**Determination of the biaxial strain in the (0001) plane at which FeNi3 (R-3m) attains a given volume per atom**

The question to be answered is at which biaxial strain in the (0001) plane the volume per atom of FeNi3 (R-3m) reaches 10.725 Å³, within 0.030 Å³. It is answered by calculations with EAM in LAMMPS. Only a limited set of settings is available for the calculations, namely -2, -1, 0, +1 and +2 %.

The first run, at 0 %, gives 11.053 Å³. The next setting is fixed by the observation that stretching a crystal usually gives it more volume. As the present value is too high, the run is made at -2 %. It gives 10.720 Å³. The target of 10.725 Å³ is thus met within the tolerance, and the search is complete after two runs. If the results are interpolated, exactly 10.725 Å³ is expected at about -1.97 %.